Finding the biaxial strain in the (10-10) plane that gives Ge (P6_3/mmc) the volume per atom we want

The question was at which biaxial strain in the (10-10) plane the volume per atom of Ge (P6_3/mmc) reaches 23.929 Å³, within 0.100 Å³. I answered it with PBEsol calculations in GPAW 26.7.0. Keep in mind that the calculations can only be done at -3, -1.5, 0, +1.5 and +3 %.

Starting at 0 %, the calculation gave 22.993 Å³. With the current value too low, and given that stretching a crystal usually gives it more volume, the sensible next step was +1.5 %. It produced 23.500 Å³. Drawing a straight line through the last two results puts the target near +2.8 %, so I went to the closest setting, +3 %, and got 23.989 Å³. Since that falls inside the tolerance, no further runs were needed. In total it took three runs.